We look for the biaxial strain in the (0001) plane that brings the volume per atom of ReMoSe2S2 (P-6m2) to 18.6 Å³ within 0.1 Å³, using PBE+D3(BJ) in GPAW 26.7.0. The set of possible settings consists of 0, +1.2, +2.4 and +3.6 % and nothing in between.

A first run at 0 % returns 17.9 Å³.

The current result is too low. We use the fact that stretching a crystal usually gives it more volume and choose +2.4 % as the next setting. This run gives 18.4 Å³.

A linear estimate puts the target at about +3.4 %. The closest available setting is +3.6 %, which yields 18.7 Å³.

With this run the target 18.6 Å³ is met within the tolerance. The search is complete after three runs.